**Screening crystals of space group F-43m by shear modulus**

Among 10 crystals of space group F-43m, which one has a shear modulus of 28.3 GPa (within 2.0 GPa)? We compute candidates singly with PBE in SIESTA 5.4.2.

For each candidate, the table gives the formation energy known from earlier calculations.

```
candidate   formation energy (eV/atom)
MgZnAl4O8                        -2.82
Li2ZnAl                          -0.23
CaLiAlAg                         -0.20
NaIn5S8                          -0.70
MgZnAl4Se8                       -0.92
NaLiSiH6                         -0.14
HfZn4SnO8                        -1.84
MgZnRh4O8                        -1.13
NiCu2Sn                          -0.01
NaGaCd2                          -0.09
```

Among crystals of space group F-43m, a higher formation energy mostly goes with a lower shear modulus, according to earlier results. This guides our choice of candidates. We start with CaLiAlAg, which gives 11.1 GPa. The result falls short of the target. Next comes NaIn5S8, whose formation energy is lower at -0.70 eV/atom, and it yields 13.3 GPa. Too low, so we turn to a lower formation energy and pick MgZnRh4O8 (-1.13 eV/atom). The result is 50.8 GPa. A straight line through the last two results places the target at a formation energy of about -0.87 eV/atom. Among the remaining candidates, MgZnAl4Se8 comes nearest, with -0.92 eV/atom, and gives 29.2 GPa. This meets the target 28.3 GPa, so this crystal is the one we look for. The search ends after four runs.